The task is to pick, from 14 crystals of space group Cm, the one whose maximum zone-centre phonon frequency without LO shift is 701.7 cm⁻¹ within 30.0 cm⁻¹. We work through the candidates one by one, using PET-OMAD-S in UPET. The table below gives the mean atomic mass of each candidate, which we know beforehand.

```
candidate    mean atomic mass (u)
Mg2ZnPbTe4                 103.95
Mg4Te3S                     64.01
Ti4Mo4C5                    48.87
Zr3Nb3CN5                   52.87
Sn4Te2SeS5                  80.78
TaNbN2                      75.47
Al3B3As2N4                  26.60
Bi2Sb2P3Br3                 99.41
ReW3O12                     58.11
Zr2AlWN4                    56.16
In4SbAs2P                   95.23
In5AsP4                     77.29
Al3In2Sb2P3                 64.70
Ag2HgSnSe3S                100.50
```

Among crystals of space group Cm, earlier results show that the maximum zone-centre phonon frequency without LO shift is mostly lower when the mean atomic mass is higher. This guides our choice of candidate. We start with Al3B3As2N4. The calculation gives 1356.8 cm⁻¹. Too high. The next candidate should have a higher mean atomic mass, so we take TaNbN2, at 75.47 u, and get 583.0 cm⁻¹. A linear estimate from the last two results suggests a mean atomic mass of about 67.97 u. Among the crystals still left, Al3In2Sb2P3 is nearest, at 64.70 u. Its result is 409.6 cm⁻¹. With Al3In2Sb2P3, the search moved away from the target despite the rule of thumb. The mean atomic mass does not decide everything, and we continue. To bring the value up toward the target, we try Zr3Nb3CN5, with a lower mean atomic mass of 52.87 u. The result is 695.3 cm⁻¹. This is within the tolerance of the target, so this crystal is the one we were looking for.